# Finding the biaxial strain in the (100) plane at which WMoO6 (Imma) reaches a target volume per atom

The aim is the biaxial strain in the (100) plane at which WMoO6 (Imma) has a volume per atom of 14.08 Å³, to within 0.02 Å³. Calculations use PBEsol in Quantum ESPRESSO. The choice is limited to -0.5, 0, +0.5 and +1 %, since calculations are possible at these settings and at no others.

At 0 %, the first calculation gives 13.94 Å³.
It is known that stretching a crystal usually gives it more volume. Because the current value is too low, the next run used +1 % and obtained 14.21 Å³.
A straight line through the last two runs reaches the target at about +0.52 %. The nearest available setting, +0.5 %, gives 14.08 Å³.
This is within the tolerance. The search is complete after three runs.

All runs are collected in the following table in the order they were carried out.

```
strain (%)  volume per atom (Å³)
0                          13.94
1                          14.21
0.5                        14.08
```